Formation energy across crystals that contain niobium: looking for a match

I am searching 10 crystals that contain niobium for a formation energy of -2.38 eV/atom, within 0.09 eV/atom, calculating one candidate at a time with PBE in VASP.

Listing the mean nearest-neighbour distance of each candidate, taken from calculations done before:

| candidate | mean nearest-neighbour distance (Å) |
|---|---|
| BaNbSbO6 (P312) | 2.09 |
| Li4TaNb3Ge4O20 (Pm) | 1.81 |
| NbO2 (P4_2/mnm) | 2.05 |
| Nb2VN3 (Pmn2_1) | 2.16 |
| NbW (P2_1/m) | 2.78 |
| Nb3WSi4 (Pm) | 2.54 |
| NbWSi4 (Cmmm) | 2.66 |
| Ta2NbVC2 (P3m1) | 2.15 |
| Mg2NbO4 (Imma) | 2.01 |
| NbWO5 (Amm2) | 1.93 |

I go by a trend among crystals that contain niobium: a larger mean nearest-neighbour distance usually comes with a higher formation energy.

For Nb3WSi4, the first candidate, the result is -0.41 eV/atom. To bring the value down I chose NbWO5, whose mean nearest-neighbour distance of 1.93 Å is smaller. Its result is -2.36 eV/atom. This is within tolerance, so the search ends here after two runs.